Which of 12 crystals that contain sulfur has a minimum direct gap of 3.48 eV, within 0.07 eV? We calculate the minimum direct gap for one candidate at a time with HSE06@PBE in GPAW. All structures used here had first been relaxed with PBEsol.

Each candidate comes with a known mean atomic mass, as listed below.

```
candidate      structure  mean atomic mass (u)
Ta2S5               Pmmn                  74.6
Zn3CdS4               Pm                  54.6
Mg5Cd3S8             P-4                  44.7
ZnBe3SO3              Pm                  21.6
Hf2SN2             P-3m1                  83.4
YPS4                 I-4                  41.4
Zn5TeSe2S2          Imm2                  67.7
Na2S        antifluorite                  26.0
MgCdS2               R3m                  50.2
Mg3CdSe2S2          Cmm2                  50.9
CdPbS2O6              Pm                  48.0
SrZr2PbS6           Pmm2                  67.0
```

Among crystals that contain sulfur, a higher mean atomic mass has mostly gone together with a smaller minimum direct gap in earlier results. This helps us decide which candidate to try.

The first candidate is YPS4, and its minimum direct gap comes out as 3.27 eV.

The result is below the target, so we pick a crystal with a lower mean atomic mass. Na2S, at 26.0 u, gives 3.50 eV.

This crystal meets the target of 3.48 eV within the tolerance, which ends the search after two runs.